Crystals that contain manganese: selection by Debye temperature

To identify which of 11 crystals that contain manganese had a Debye temperature of 431.8 K within 10.0 K, the candidates were calculated individually with PET-OMat-S in UPET. Values of the mean atomic mass, already known for every candidate, are given in the table below.

```
candidate    structure  mean atomic mass (u)
TiMn2Co4Sb      P4/nmm                    64
MnGaPtRu         F-43m                   105
Mn3ZnTe4         P-43m                    93
Mn2TeS             R3m                    67
Mn2HgTe3         I-4m2                   116
MnAlCo2         P4/mmm                    50
TaV2Mn3Sn2        Amm2                    86
Ba2MnMoO6        Fm-3m                    52
MnFe2Ni5Pd4       Pmmm                    74
MnW3              R-3m                   152
MnZnGe          P4/nmm                    64
```

Earlier results for crystals that contain manganese showed that those with a higher mean atomic mass mostly had a lower Debye temperature, and this guided the choice of candidates. The search began with MnAlCo2, which gave a Debye temperature of 539.1 K. As the value exceeded the target, the next candidate was MnFe2Ni5Pd4, whose mean atomic mass was higher at 74 u. The result was 396.4 K. A straight line through the last two results put the target at a mean atomic mass of about 68 u. Of the candidates left, Mn2TeS came nearest, at 67 u, and it gave 139.6 K. The value for Mn2TeS departed from the target rather than approaching it, indicating that factors other than the mean atomic mass were involved. To raise the result, a candidate with a lower mean atomic mass was selected, namely Ba2MnMoO6 (52 u). It gave 431.1 K. This crystal matched the target of 431.8 K, and the search ended after four runs.